Which pressure gives MoP (WC type) a c-axis product of resistivity and mean free path of 9.06 ×10⁻¹⁶ Ω m², within 0.02 ×10⁻¹⁶ Ω m²? Runs with r2SCAN in the unnamed code settle it. The available settings are 0, 4, 8 and 16 GPa, and no others can be run.

A run at 0 GPa yields 9.19 ×10⁻¹⁶ Ω m².

Starting at the extreme setting left a value that is too high. Every remaining setting lies on one side. The next run uses 8 GPa and gives 9.01 ×10⁻¹⁶ Ω m².

A straight line through the two latest runs points to about 5.8 GPa. The run at 4 GPa, closest to it, gives 9.10 ×10⁻¹⁶ Ω m².

The search ends without a match. The target of 9.06 ×10⁻¹⁶ Ω m² falls between the results for 4 GPa and 8 GPa, which are adjacent settings, and both miss the tolerance. 4 GPa comes closest at 9.10 ×10⁻¹⁶ Ω m². Linear interpolation puts the target near 5.8 GPa.

The runs, in the order in which they were carried out, are as follows.

| pressure (GPa) | c-axis product of resistivity and mean free path (×10⁻¹⁶ Ω m²) |
|---|---|
| 0 | 9.19 |
| 8 | 9.01 |
| 4 | 9.10 |